Which of 13 crystals of two elements has a maximum zone-centre phonon frequency without LO shift of 218 cm⁻¹, to within 10 cm⁻¹? Candidates are calculated one after another with PBE+D4 in CP2K.

Earlier calculations provide the volume per atom for every candidate, as given in the following table.

| candidate | structure | volume per atom (Å³) |
|---|---|---|
| InSe | R3m | 29.381 |
| CaAl2 | cubic Laves | 20.871 |
| ZnAu | CsCl type | 15.541 |
| K3Sb | Fm-3m | 38.379 |
| SiO2 | P3_221 | 12.271 |
| K3Ba | Fm-3m | 70.562 |
| AgI | rock salt | 27.785 |
| CuSe | P4_2/mmc | 20.841 |
| CdCl2 | R-3m | 25.357 |
| CuS | P4_2/mmc | 17.762 |
| CdTe | wurtzite | 34.897 |
| CsAu | CsCl type | 40.149 |
| CsK3 | Fm-3m | 83.769 |

Earlier results for crystals of two elements show that those with a larger volume per atom mostly have a lower maximum zone-centre phonon frequency without LO shift. This trend guides the choice of the next candidate.

1. The initial calculation, for AgI, returns 74 cm⁻¹.
2. With the value too low, CuS is chosen next for its smaller volume per atom of 17.762 Å³. The calculation returns 353 cm⁻¹.
3. A linear estimate from the two most recent results places the target near a volume per atom of 22.612 Å³. The closest remaining candidate is CaAl2 (20.871 Å³), which yields 354 cm⁻¹.
4. The calculation for CaAl2 does not follow the rule of thumb, as the result moves away from the target. Other factors besides the volume per atom therefore play a part, and further candidates are examined. With the value too high, CdCl2 is chosen next for its larger volume per atom of 25.357 Å³. The calculation returns 221 cm⁻¹.

This crystal therefore meets the target of 218 cm⁻¹ within the tolerance and is the one sought.